This search targets a volume per atom of 11.37 Å³ (within 0.02 Å³) for MnSi (P2_13), varying the biaxial strain in the (001) plane. All runs use PET-OMat-S in UPET. Runs can be performed at -1, -0.5, 0, +0.5 and +1 %, but not at any intermediate setting.

We start at +0.5 %, which gives 11.65 Å³. The result so far is too high. Since stretching a crystal usually gives it more volume, we move to -0.5 %, which gives 11.47 Å³. The last two runs suggest, on a straight line, a setting of about -1.06 %. We use -1 % and get 11.38 Å³. That result meets the target of 11.37 Å³ within the tolerance, and we stop after three runs.